We run UPET with PET-MAD-S 1.6 on LaGa2 (P6/mmm) and change the biaxial strain in the (11-20) plane until the mean nearest-neighbour distance lands on 2.679 Å, within 0.004 Å. Here the calculations cover -3.6, -2.4, -1.2 and 0 % and no other settings.

We start at 0 % and get 2.768 Å.

Right now we are too high. Here the physics helps: stretching a crystal usually moves its atoms apart. That points us to −2.4 %, which gives 2.710 Å.

Fitting a straight line to the last two results, we land at roughly −3.7 %. The closest setting is −3.6 %, and there we get 2.681 Å.

We now hit 2.679 Å within the tolerance, which finishes the search after three runs.

Let's put every run in one table, in the order we made them.

```json
[
  {"strain (%)": 0, "mean nearest-neighbour distance (Å)": 2.768},
  {"strain (%)": -2.4, "mean nearest-neighbour distance (Å)": 2.710},
  {"strain (%)": -3.6, "mean nearest-neighbour distance (Å)": 2.681}
]
```